Volume per atom of PbZrO3 (P4mm) as a function of biaxial strain in the (100) plane

I ran r2SCAN in the unnamed plane-wave code to find the biaxial strain in the (100) plane at which PbZrO3 (P4mm) reaches a volume per atom of 15.11 Å³. The tolerance was 0.03 Å³. Any run would have to use one of 0, +1.2, +2.4 and +3.6 %.

Starting at 0 %, I got 14.63 Å³.

Right now the value is too low. Since stretching a crystal usually gives it more volume, I moved to +2.4 %. The value there is 15.10 Å³. This is close enough to 15.11 Å³. The search ends after two runs.